Among 9 films that contain sulfur, the one with an electron affinity of 3.742 eV is to be found, to within 0.030 eV. The candidates are calculated one at a time in VASP with PBEsol. Before these calculations, the crystal structures had been relaxed with PBE.

The table below gives the band gap for each candidate, as obtained in earlier calculations.

```
candidate          crystal structure    film  band gap (eV)
CdPbSeS(11-20)                   R3m   8.3 Å          1.398
ZnSO4(100)                       I-4   5.0 Å          4.238
ZnCdSeS(11-20)                  P3m1   4.1 Å          2.498
CdHgTeS(11-20)                   R3m   8.9 Å          0.947
Sn4PbTe2S3(11-20)                R3m   8.6 Å          0.912
Pb3Te2S(10-10)                 P-3m1  15.6 Å          0.517
Rh2S3(0001)                     R-3c   7.9 Å          0.188
BeCd2Se2S(010)                  Imm2  18.4 Å          1.184
MgSnPb4S6(110)                  P2/m   7.2 Å          1.360
```

Among films that contain sulfur, a larger band gap has mostly been found together with a smaller electron affinity in earlier results. The search is guided by this rule.

The first candidate is BeCd2Se2S(010), for which an electron affinity of 4.275 eV is obtained.

The value is too high. The next candidate is therefore ZnCdSeS(11-20), whose band gap of 2.498 eV is larger, and 3.650 eV is found for it.

The value is too low. The next candidate is therefore CdPbSeS(11-20), whose band gap of 1.398 eV is smaller, and 3.617 eV is found for it.

For CdPbSeS(11-20), the result moved away from the target rather than towards it. It can be seen that band gap is not the only thing that matters. The search is therefore carried on. A smaller band gap should bring the value up, so MgSnPb4S6(110) is chosen, with 1.360 eV. Its result is 3.744 eV.

With this crystal the target is reached, so no further candidates need to be calculated.